Which of 13 crystals that contain sulfur has a bulk modulus of 7.9 GPa, within 1.0 GPa? The bulk modulus is calculated with HSE06+D3(BJ) in the unnamed plane-wave code, one candidate at a time. Values of the mean nearest-neighbour distance for all candidates, known from earlier calculations, are given here.

```
candidate  structure  mean nearest-neighbour distance (Å)
Si3GeS8        I-42m                                 2.14
SiGe3S8        I-42m                                 2.19
Ga2SeS            Cm                                 2.35
C4S3F4           P-1                                 1.47
Ga4Se3S           Cm                                 2.40
SiGeS4        I4_1/a                                 2.15
C4S3Br4          P-1                                 1.71
Ga2Se2S3        C2/m                                 2.34
Ga2SeS4         C2/m                                 2.28
GaS              R3m                                 2.32
GaInSeS2      Cmc2_1                                 2.34
CSO              R3m                                 1.29
Ga4SeS3           Cm                                 2.33
```

For crystals that contain sulfur, previous results suggest a simple guide: where the mean nearest-neighbour distance is larger, the bulk modulus is mostly higher as well. The candidates are picked with this in mind.

The search starts with Ga4SeS3, which gives 40.0 GPa.

That is too high, so the next candidate has a smaller mean nearest-neighbour distance: C4S3F4, with 1.47 Å. It gives 7.3 GPa.

This crystal meets the target of 7.9 GPa, and the search stops after two runs.